To find where the lattice parameter b of NbW3Se8 (Pm) comes to 3.321 Å, within 0.005 Å, we vary the share of Se replaced by S and calculate each setting with rev-vdW-DF2 in VASP 6.6.1. Each candidate setting must come from this list: 0, 12.5, 62.5, 75 and 100 %.

Starting at 12.5 %, we get 3.304 Å.

That is too low, and one run does not show which way to go, so we try 75 %. It gives 3.236 Å.

Wrong direction. We switch to the other side with 0 % and obtain 3.321 Å.

That meets the target of 3.321 Å within the tolerance, so no further runs are needed.